The question addressed here is which of 10 crystals of space group P-3m1 that contain phosphorus reaches an elastic constant C12 of 136.40 GPa, with a tolerance of 4.00 GPa. It is answered by calculating the elastic constant C12 with PET-OMat-S in UPET 0.3.1, candidate by candidate. The table below shows the formation energy of each candidate, as obtained in earlier calculations.

```
candidate	formation energy (eV/atom)
BaSrIn4P4	-0.598
BaCd2P2	-0.594
NiWP2	-0.394
CaMg2P2	-0.973
TiMnP2	-0.848
MnMoP2	-0.561
NiMoP2	-0.532
Al2PN	-0.281
Ta2NbP3	-0.472
MnNiP2	-0.480
```

The search is guided by earlier results for crystals of space group P-3m1 that contain phosphorus: in these, a higher formation energy is mostly accompanied by a higher elastic constant C12.

Calculated first, MnNiP2 gives an elastic constant C12 of 170.30 GPa. Too high, so BaSrIn4P4 is tried next, with a lower formation energy of -0.598 eV/atom. Its result is 26.06 GPa. A straight line through the last two results puts the target at a formation energy of about -0.508 eV/atom. Among the remaining candidates, NiMoP2 comes nearest, with -0.532 eV/atom, and it gives 134.31 GPa. This lies within the tolerance around the target of 136.40 GPa, so this crystal is the one sought. The search required three runs.